At which biaxial strain in the (010) plane does the strain normal to the plane of PtIrSiGe (Pm) reach 0.67 %, within 0.10 %? I answer this question with PET-OMat-S calculations in UPET 0.3.1. For this question, I am limited to -1, -0.5, +0.5 and +1 %.

At +0.5 % the calculation gives -0.64 %. My result is too low at this point. Since a crystal that is stretched in a plane usually gets thinner across it, the next setting should be -0.5 %. It gives 0.60 %. This result lies within the tolerance of the target value, so no further run is needed.